## Setting the effective hole mass of HfO2 (Pca2_1) by adjustment of the strain along [010] under uniaxial stress

Calculations with CP2K 2026.2, using rev-vdW-DF2, are employed to determine the strain along [010] under uniaxial stress at which the effective hole mass of HfO2 (Pca2_1) equals 1.845 mₑ to within 0.008 mₑ. Calculations are, however, available only at -1.6, -0.8, 0, +0.8 and +1.6 %, so the answer must be drawn from these settings alone.

A first calculation at +0.8 % produces 1.768 mₑ. The value falls short of the target. Since one run alone does not reveal the direction of change, a further calculation is performed at 0 %, yielding 1.794 mₑ. On a linear estimate, the target should be met at approximately -1.57 %. The closest setting on offer is -1.6 %, and there the result is 1.915 mₑ. A straight line through the last two runs reaches the target at about -0.67 %. The nearest available setting is -0.8 %, which gives 1.841 mₑ. As this is within the tolerance of the target, the search is complete, having required four runs in all.